**Which of the crystals that contain oxygen has the desired refractive index?**

The task is to find, among 13 crystals that contain oxygen, one whose refractive index equals 1.854 to within 0.030. Candidates are calculated one after another with r2SCAN, using the unnamed plane-wave code.

For each candidate, the minimum direct gap is already known from previous calculations:

<table>
<tr><th>candidate</th><th>structure</th><th>minimum direct gap (eV)</th></tr>
<tr><td>ZrHfO4</td><td>P-4m2</td><td>4.93</td></tr>
<tr><td>CaAlAsO</td><td>P6_3mc</td><td>2.96</td></tr>
<tr><td>SrHfO3</td><td>R-3</td><td>5.27</td></tr>
<tr><td>ZrTi3O8</td><td>Pm</td><td>3.62</td></tr>
<tr><td>Ca2H3NO6</td><td>P-62m</td><td>3.92</td></tr>
<tr><td>In2O3</td><td>R-3c</td><td>1.84</td></tr>
<tr><td>BPO4</td><td>I-4</td><td>8.47</td></tr>
<tr><td>Na2MgC2O6</td><td>R-3</td><td>5.38</td></tr>
<tr><td>TaNbH2O6</td><td>R-3</td><td>3.09</td></tr>
<tr><td>Sc2SiGeO7</td><td>Cm</td><td>5.18</td></tr>
<tr><td>MgSb2O6</td><td>C2/m</td><td>2.13</td></tr>
<tr><td>La3NbO7</td><td>Pnma</td><td>3.46</td></tr>
<tr><td>Na2O</td><td>antifluorite</td><td>2.64</td></tr>
</table>

For crystals that contain oxygen, earlier work suggests a general tendency: where the minimum direct gap is larger, the refractive index is mostly lower. The search makes use of this.

1. The search starts with In2O3, which gives 2.115.
2. Since the value is too high, the next candidate should have a larger minimum direct gap. La3NbO7, with 3.46 eV, gives 2.140.
3. Despite its minimum direct gap, La3NbO7 leaves the value further from the target than before. The guide is imperfect, and the search goes on from here. Since the value is too high, the next candidate should have a larger minimum direct gap. Sc2SiGeO7, with 5.18 eV, gives 1.857.

That matches the target of 1.854, so this crystal is the one being looked for.